Target: a density of 6.334 g/cm³ for Mo4TeSe3S4 (P3m1), with a tolerance of 0.010 g/cm³. The setting to vary is the biaxial strain in the (0001) plane, and the calculations use PBE+D3(BJ) in GPAW. We can only run the calculations at 0, +0.75, +1.5 and +2.25 %.

The search opens with a run at 0 %, which gives 6.419 g/cm³. The current value is too high. From physics, stretching a crystal usually lowers its density. That points us to +1.5 %, and the run gives 6.264 g/cm³. A linear estimate based on the last two runs gives +0.82 %. Next is +0.75 %, the closest available setting, with a result of 6.341 g/cm³. This is within the tolerance, so the search ends here.